Which of 13 crystals of space group Amm2 has a mean nearest-neighbour distance of 2.050 Å, within 0.030 Å? To answer this, the mean nearest-neighbour distance is computed with r2SCAN, using the unnamed code, for one candidate at a time.

For all candidates, the mean atomic mass is available in advance, as shown below.

| candidate | mean atomic mass (u) |
|---|---|
| MgZr4ZnO10 | 38 |
| TiAl4Mo | 42 |
| MgSiSnO5 | 31 |
| ZrTi3Si8 | 38 |
| TiPN3 | 24 |
| TaCu5RhMo | 87 |
| Ca4Bi2PN | 78 |
| Ga4SbAsP2 | 67 |
| Zr2TiPb3O9 | 66 |
| MgZn2CdO4 | 41 |
| CsNO | 54 |
| CoCu | 61 |
| Al3InAs4 | 62 |

The choice is guided by earlier results for crystals of space group Amm2, in which a higher mean atomic mass was mostly accompanied by a larger mean nearest-neighbour distance. The calculation for TaCu5RhMo, the first candidate, gives 2.569 Å. This is too high, so the next candidate should have a lower mean atomic mass: Al3InAs4, with 62 u. It gives 2.476 Å. The result lies above the target, so the search turns to MgZr4ZnO10, whose mean atomic mass of 38 u is lower. Its calculated value is 2.023 Å. That result is within the tolerance, so this is the crystal that was sought.